The exercise asked which of 12 crystals of space group P4/mmm that contain silver had a transverse speed of sound of 2.91 km/s, within 0.06 km/s. The transverse speed of sound was calculated with PBEsol in Quantum ESPRESSO 7.5, one candidate at a time.

Earlier calculations had given the mean nearest-neighbour distance for every candidate. These values are collected in the following table.

```
candidate  mean nearest-neighbour distance (Å)
AgPd                                      2.79
RbAgBr2                                   3.12
SrAgO2                                    2.23
AgAu                                      2.85
AgPt                                      2.75
RbAgCl2                                   2.99
NaAgCl2                                   2.75
TaCo2Ag                                   2.59
Ag2BrCl                                   2.77
AgRu                                      2.62
AgMo3                                     2.71
KAgBr2                                    3.02
```

Among crystals of space group P4/mmm that contain silver, earlier results showed that the transverse speed of sound was mostly lower where the mean nearest-neighbour distance was larger. The search followed this trend. The search started with KAgBr2. Its transverse speed of sound was 1.49 km/s. The last value fell short of the target, so AgRu, with its smaller mean nearest-neighbour distance of 2.62 Å, was calculated next, giving 2.31 km/s. Treating the last two results as lying on a straight line suggested a mean nearest-neighbour distance of about 2.33 Å, so SrAgO2, with 2.23 Å, was calculated next, yielding 2.85 km/s. The value was close enough to 2.91 km/s, and the search stopped with this crystal.